Calculations with SevenNet-l3i5 in SevenNet 0.13.0 search 14 crystals of two elements for a Debye temperature of 272.9 K, within 20.0 K, one candidate at a time. We already know the mean atomic mass of every candidate and list it below.

```json
[
  {"candidate": "SrCd", "structure": "CsCl type", "mean atomic mass (u)": 100.0},
  {"candidate": "Co2Ir", "structure": "Immm", "mean atomic mass (u)": 103.4},
  {"candidate": "CoF2", "structure": "P4_2/mnm", "mean atomic mass (u)": 32.3},
  {"candidate": "AlN", "structure": "wurtzite", "mean atomic mass (u)": 20.5},
  {"candidate": "TaAs", "structure": "I4_1md", "mean atomic mass (u)": 127.9},
  {"candidate": "Pd3Pt", "structure": "Cu3Au type", "mean atomic mass (u)": 128.6},
  {"candidate": "CdO", "structure": "P6_3mc", "mean atomic mass (u)": 64.2},
  {"candidate": "Ta6Nb", "structure": "C2/m", "mean atomic mass (u)": 168.4},
  {"candidate": "Si3Ge", "structure": "P-4m2", "mean atomic mass (u)": 39.2},
  {"candidate": "CoCu", "structure": "R-3m", "mean atomic mass (u)": 61.2},
  {"candidate": "TiMo7", "structure": "Cmmm", "mean atomic mass (u)": 89.9},
  {"candidate": "CuIr", "structure": "NiAs type", "mean atomic mass (u)": 127.9},
  {"candidate": "ZrO2", "structure": "I4_1/amd", "mean atomic mass (u)": 41.1},
  {"candidate": "CrH2", "structure": "fluorite", "mean atomic mass (u)": 18.0}
]
```

Earlier results for crystals of two elements show that those with a higher mean atomic mass mostly have a lower Debye temperature, and this guides the choice of the next candidate.

A calculation for ZrO2, the first candidate, yields 388.1 K.

Too high, so we pick a crystal with a higher mean atomic mass. The choice is CoCu, at 61.2 u, which gives 416.7 K.

Contrary to the rule of thumb, CoCu takes the result further from the target. The mean atomic mass evidently does not decide everything, and we continue. To bring the result down, the next candidate is SrCd, whose mean atomic mass of 100.0 u is higher. It gives 174.8 K.

A straight line through the last two results puts the target at a mean atomic mass of about 84.3 u. Of the candidates left, TiMo7 comes nearest with 89.9 u, and it gives 264.7 K.

This matches the target of 272.9 K, and the search stops after four runs.